Among 9 crystals of space group Pm, one with a mean nearest-neighbour distance within 0.0200 Å of 2.4614 Å is sought. Calculations with r2SCAN in VASP 6.6.1 are run for one candidate at a time.

For each candidate, the table gives the mean atomic mass, which is known beforehand.

\begin{tabular}{lr}
\hline
candidate & mean atomic mass (u) \\
\hline
Zr3TiSi4 & 54.23 \\
Si7GeC8 & 22.83 \\
Al2In2SbAs3 & 78.77 \\
Al2AsP & 39.96 \\
GaInAsN & 68.37 \\
AlInAg2Se4 & 84.18 \\
Ti2V2PdSi3 & 48.54 \\
Sn2Te2SeS & 100.61 \\
Co4CuIrWMo & 96.41 \\
\hline
\end{tabular}

Among crystals of space group Pm, a higher mean atomic mass has mostly gone with a larger mean nearest-neighbour distance in earlier results, and the search uses this as a guide. For Zr3TiSi4, the first candidate, the result is 2.5710 Å. With the result too high, Al2AsP follows, having a lower mean atomic mass of 39.96 u. It gives 2.3923 Å. A straight line through the last two results puts the target at a mean atomic mass of about 45.48 u. Of the remaining candidates, Ti2V2PdSi3 comes nearest (48.54 u), and it gives 2.4595 Å. This crystal is the one that was looked for, found after three runs.